**Dependence of the density of P (Pm-3m) on the pressure**

For P (Pm-3m), the pressure is varied until the calculated density equals 3.85 g/cm³ within 0.02 g/cm³. All runs use r2SCAN+D3(BJ) in the unnamed code. Calculations are available only at the settings 0, 2.5, 5 and 10 GPa.

Starting at 0 GPa, the calculation produces 3.65 g/cm³.

The value so far is too low. Since pressure raises the density, the next run used 5 GPa, which gave 3.78 g/cm³.

From the last two runs, a linear estimate puts the target at roughly 7.7 GPa. At 10 GPa, the nearest setting available, the result is 3.90 g/cm³.

No setting satisfies the tolerance in this case. The results for 5 GPa and 10 GPa, which are neighbours among the available settings, bracket the target of 3.85 g/cm³ without either coming close enough. The best of them is 10 GPa, with 3.90 g/cm³. On a straight line between the two results, the target corresponds to about 7.9 GPa.